Which of 11 crystals of space group R-3 has an effective hole mass of 1.054 mₑ, within 0.050 mₑ? The effective hole mass is calculated with PBE in FLEUR, one candidate at a time. Structures had been relaxed with PBEsol before these calculations.

Earlier calculations provide the band gap of every candidate, listed below.

<table>
<tr><th>candidate</th><th>band gap (eV)</th></tr>
<tr><td>SiSn3O8</td><td>1.33</td></tr>
<tr><td>MgSnO3</td><td>2.83</td></tr>
<tr><td>Li2VSbO6</td><td>1.73</td></tr>
<tr><td>Li2NbBiO6</td><td>1.49</td></tr>
<tr><td>MgGeO3</td><td>4.00</td></tr>
<tr><td>La4Hf3O12</td><td>4.31</td></tr>
<tr><td>Li2SbPO6</td><td>2.37</td></tr>
<tr><td>Mg3FeS8</td><td>0.32</td></tr>
<tr><td>Li3AlH6</td><td>3.64</td></tr>
<tr><td>ScAlBi2O6</td><td>2.70</td></tr>
<tr><td>LiBiO3</td><td>1.29</td></tr>
</table>

For crystals of space group R-3, earlier results link a larger band gap mostly to a smaller effective hole mass. The search uses this to choose candidates.

First candidate: Li2VSbO6, giving 1.892 mₑ.

Since the value is too high, the search moves to a larger band gap: Li3AlH6 (3.64 eV), giving 1.048 mₑ.

With the result inside the tolerance of the target, this crystal is the one sought. The search took two runs.